### Searching among lead-doped crystals for a wanted substitution energy

My aim was to find a crystal among 13 lead-doped crystals with a substitution energy of 7.664 eV, allowing a deviation of 0.200 eV. Each candidate was calculated separately with PET-OMat-S in UPET.

I started from earlier calculations of the distance to the site's neighbours, which I collected for all candidates in this table:

| candidate | crystal structure | defect | mean distance to neighbours (Å) |
|---|---|---|---|
| Ba2NaLiH6 | Fm-3m | Pb-doped, cell of 40 atoms | 2.2876 |
| Ba2In2O5 | Ima2 | Pb-doped, cell of 36 atoms | 2.3044 |
| YCuO2 | R-3m | Pb-doped, cell of 28 atoms | 2.3385 |
| GaIn2SbP2 | P3m1 | Pb-doped, cell of 24 atoms | 2.7763 |
| AlGaO3 | R-3 | Pb-doped, cell of 40 atoms | 2.2367 |
| Zr2HfN3 | I4/mmm | Pb-doped, cell of 30 atoms | 2.5099 |
| InSb | zinc blende | Pb-doped, cell of 32 atoms | 2.9889 |
| AlGaIn2O6 | R3 | Pb-doped, cell of 40 atoms | 2.3073 |
| AlRu | CsCl type | Pb-doped, cell of 32 atoms | 2.8200 |
| InBP2 | R3m | Pb-doped, cell of 28 atoms | 2.5959 |
| Co2NiS4 | I4_1/amd | Pb-doped, cell of 28 atoms | 2.6289 |
| Ga8SbAs7 | R3m | Pb-doped, cell of 48 atoms | 2.7575 |
| Li2MgBi | P4/mmm | Pb-doped, cell of 32 atoms | 3.1005 |

My choice was guided by a trend in earlier results for lead-doped crystals: those with a larger distance to the site's neighbours mostly have a lower substitution energy. The search started with Pb-doped InSb, whose substitution energy turned out to be 0.654 eV. This was too low, so I chose a crystal with a smaller distance to the site's neighbours next: Pb-doped AlGaO3, whose distance to the site's neighbours is 2.2367 Å. It gave 7.730 eV. This crystal is the one I was looking for, so the search ended there.